The band gap of crystals of space group Cm and the selection of a candidate

This section seeks, among 12 crystals of space group Cm, one whose band gap is 4.8 eV within 0.2 eV. Each candidate is calculated in turn with LAK in VASP. All calculations start from structures relaxed earlier with PBEsol. The mean atomic mass is already known for every candidate and is listed below.

| candidate | mean atomic mass (u) |
|---|---|
| MnZnS2 | 46 |
| GaIn2As3 | 87 |
| K2IBrO6 | 38 |
| Nb2AsP | 73 |
| Y2HfGeO7 | 49 |
| ZrSi5Ge5C | 51 |
| AlGa2InS6 | 47 |
| Cs2IBrO6 | 57 |
| Na2IBrO6 | 35 |
| Al3GaO6 | 25 |
| Rb2IBrO6 | 47 |
| Sc2FeBiO6 | 45 |

Within crystals of space group Cm, earlier results show that the band gap is mostly smaller where the mean atomic mass is higher. This tendency guides the selection. Starting with Nb2AsP, the calculation gives 0.0 eV. Next comes Al3GaO6, chosen for its lower mean atomic mass of 25 u because the last result was too low, and it yields 5.0 eV. Since the result is close enough to the target of 4.8 eV, this is the crystal sought, found after two runs.